This search asks at which biaxial strain in the (0001) plane HfS2 (CdI2 type) reaches a mean nearest-neighbour distance of 2.543 Å, within 0.001 Å. UPET 0.3.1 with PET-OMat-S+D3(BJ) supplies the values. The available runs use -0.8, 0, +0.8 and +1.6 %, and nothing lies in between.

The first run, at 0 %, gives 2.537 Å. At this point the value is too low. The next run uses +0.8 %, because stretching a crystal usually moves its atoms apart, and it gives 2.543 Å. This lies within the tolerance, so the search stops after two runs.